At which biaxial strain in the (001) plane does the mean nearest-neighbour distance of Zr2Al3Ga3 (I-4m2) reach 2.840 Å, within 0.004 Å? Calculations with PBEsol in GPAW 26.7.0 are used to answer this question. Calculations are available only at the following settings: -1.6, -0.8, 0, +0.8 and +1.6 %.

The search begins at 0 %, where the result is 2.809 Å. It is well established that stretching a crystal usually moves its atoms apart. As the current result was too low, the setting +0.8 % was the sensible next choice, and it returned 2.825 Å. Drawing a straight line through the last two points places the target near +1.55 %. The run is made at +1.6 %, the nearest possible setting, and returns 2.838 Å. The result falls within the tolerance, which concludes the search.